Calculations with PET-OMat-S in UPET are used to search 16 crystals of space group Cmmm that contain palladium for a shear modulus of 75.9 GPa, within 2.0 GPa. One candidate is calculated at a time. The candidates and their formation energy, as obtained in earlier calculations, are listed in the table below.

| candidate | formation energy (eV/atom) |
|---|---|
| Ni3PdSi8 | -0.298 |
| Fe3Co2Pd | 0.025 |
| CoNiPdPt | 0.013 |
| CrNiPdPt | -0.005 |
| CoNiPd2 | 0.051 |
| Fe4Co3Pd | -0.007 |
| LaPdPt4 | -0.741 |
| FeCoPd2 | -0.009 |
| In3Ni2Pd | -0.276 |
| CuPd3 | -0.068 |
| FePd3 | -0.066 |
| Pd2Ir | 0.124 |
| AlIn3Pd2 | -0.415 |
| Ba2Pd5Pt5 | -0.453 |
| CaZn4Pd | -0.417 |
| LaPd2Pt3 | -0.690 |

Among crystals of space group Cmmm that contain palladium, a higher formation energy has in earlier results mostly gone with a higher shear modulus. The choice of candidates is guided accordingly. The initial candidate is In3Ni2Pd, which gives 43.3 GPa. The result lies below the target, so Pd2Ir is taken next because of its higher formation energy of 0.124 eV/atom. It gives 82.4 GPa. Using a linear estimate from the last two results, the target corresponds to a formation energy of about 0.058 eV/atom. CoNiPd2 is closest with 0.051 eV/atom, and its calculation yields 75.3 GPa. This is the crystal that was sought, and the search ends.